The task is to find the biaxial strain in the (001) plane that brings the strain normal to the plane of WO2 (P4_2/mnm) to -0.83 %, within 0.20 %, using LDA in SIESTA. Our options for the calculation are -2.4, -1.2, +1.2 and +2.4 %. Any answer has to be one of these.

Starting with -1.2 %, the result is 0.86 %.

Here is the reasoning. The value is too high, and a crystal that is stretched in a plane usually gets thinner across it. Following that, we pick +2.4 % and get -1.29 %.

A linear estimate from the last two runs points to about +1.6 %. Taking the nearest available setting, +1.2 %, we get -0.72 %.

So we are within the tolerance of the target and can stop here.